This search covers 11 crystals of space group P6mm. The aim is a volume per atom of 17.28 Å³, with a tolerance of 0.80 Å³, and the volume per atom is computed with PBE in VASP for one candidate at a time.

The following table lists the mean atomic mass of each candidate, known before the search.

| candidate | mean atomic mass (u) |
|---|---|
| Ti5C | 42 |
| Sn3Te2O | 105 |
| Ge | 73 |
| PdB3 | 35 |
| IrRuSi3 | 76 |
| HfGa2As2 | 94 |
| Sr | 88 |
| Mg2Te3O | 75 |
| Be4Mo | 26 |
| MgZn2O3 | 34 |
| Nb3C2 | 61 |

A useful guide comes from earlier results for crystals of space group P6mm: where the mean atomic mass is higher, the volume per atom is mostly larger as well.

A first run for IrRuSi3 yields 18.34 Å³.

The target lies lower, so we went to a crystal with a lower mean atomic mass: Ge, at 73 u, which gives 28.13 Å³.

Here the rule of thumb fails. Ge moves away from the target, so more than the mean atomic mass matters. Since the value is too high, we picked Ti5C, which has a lower mean atomic mass of 42 u. The result is 17.93 Å³.

With this value inside the tolerance, the search is complete and this crystal is the answer.